### Screening films with (100) faces for a target work function

Among 9 films with (100) faces, the aim is to find a crystal with a work function of 4.303 eV, within 0.100 eV. Each candidate is calculated in turn, using vdW-DF-C09 in SIESTA 5.4.2.

The table below lists the mean nearest-neighbour distance of each candidate, as known from earlier calculations.

```
candidate         crystal structure                     film  mean nearest-neighbour distance (Å)
La3Al2Ga3In(100)                  –  13 Å, In at the surface                                2.863
VO2(100)                          –   11 Å, O at the surface                                1.848
ZrMoTe8(100)                   P422                    6.5 Å                                2.864
Ni2Pt(100)                     Immm                    6.7 Å                                2.469
BaNi2P2(100)                 I4/mmm                    4.0 Å                                2.344
RuO2(100)                    rutile                    4.5 Å                                1.903
GaSb(100)                         –  14 Å, Sb at the surface                                2.833
LaAlGa(100)                       –  13 Å, Al at the surface                                2.842
V5S2O8(100)                       –   11 Å, S at the surface                                1.904
```

The choice is guided by earlier results for films with (100) faces, where the work function is mostly smaller when the mean nearest-neighbour distance is larger.

For La3Al2Ga3In(100), the first crystal calculated, the work function is 3.146 eV. The result falls short of the target, so the search moves to BaNi2P2(100), whose mean nearest-neighbour distance of 2.344 Å is smaller. It gives 4.431 eV. A linear estimate based on the last two results points to a mean nearest-neighbour distance of about 2.396 Å, so Ni2Pt(100), whose mean nearest-neighbour distance of 2.469 Å is nearest among those left, is calculated next. It gives 4.458 eV. Against the rule of thumb, the result for Ni2Pt(100) lies further from the target than before, so the mean nearest-neighbour distance does not account for everything. The search proceeds. With the last result too high, GaSb(100) is chosen next for its larger mean nearest-neighbour distance of 2.833 Å. Its calculation gives 4.362 eV. This crystal satisfies the target within the tolerance, which ends the search after four runs.